The question is at which thickness of a film with (001) faces the density of states near the Fermi level of WSi2 (I4/mmm) reaches 0.88 states/eV per atom, within 0.03 states/eV per atom. Calculations with r2SCAN+SOC in the unnamed code answer it. Before these calculations, all structures were relaxed with PBEsol. The permitted settings are 3.9, 7.8, 11.7 and 15.6 Å. Runs at other settings are not possible.

Starting at 15.6 Å gives a value of 0.27 states/eV per atom.

The first setting tried was the outermost one available. The value it produced was too low. Only one direction is left open. The next run uses 7.8 Å and returns 0.47 states/eV per atom.

The trend is right but incomplete. The run at 3.9 Å, further along, gives 0.90 states/eV per atom.

This value counts as a match for the target of 0.88 states/eV per atom. The search ends here.